Calculations with PBE in CP2K are used to identify, among 10 films with (11-20) faces that contain antimony, a crystal with an electron affinity of 3.99 eV, within 0.03 eV. Candidates are taken one at a time. The structures used here had been relaxed previously with a separate method, LDA. The candidates and their band gaps, taken from earlier calculations, are as follows.

\begin{tabular}{lrrr}
\hline
candidate & crystal structure & film & band gap (eV) \\
\hline
GaInSb2(11-20) & P3m1 & 4.4 Å & 1.3 \\
Al2InBSb4(11-20) & R3m & 4.2 Å & 1.3 \\
GaInSbAs(11-20) & R3m & 8.5 Å & 0.8 \\
Ga3SbP2(11-20) & P3m1 & 7.9 Å & 0.9 \\
GaAlSb2(11-20) & R3m & 8.6 Å & 0.6 \\
CaZn2Sb2(11-20) & P-3m1 & 4.4 Å & 1.3 \\
Al5SbAs3P(11-20) & R3m & 8.1 Å & 0.9 \\
Ga3SbAsP(11-20) & P3m1 & 8.0 Å & 0.9 \\
Na2YSbF8(11-20) & – & 8 Å, Sb at the surface & 4.8 \\
ScNbCo2Sb2(11-20) & R3m & 4.2 Å & 0.2 \\
\hline
\end{tabular}

The choice was guided by a trend found in earlier results for films with (11-20) faces that contain antimony: where the band gap is larger, the electron affinity is mostly smaller. The first candidate is Al2InBSb4(11-20), with a calculated electron affinity of 3.71 eV. This result is too low, so a crystal with a smaller band gap is taken next: GaInSbAs(11-20), with 0.8 eV. It gives 3.88 eV. A straight line through the last two results puts the target at a band gap of about 0.5 eV. Of the remaining candidates, GaAlSb2(11-20) comes nearest, with 0.6 eV, and gives 3.99 eV. Its value lies within the tolerance, and it is thus the crystal sought.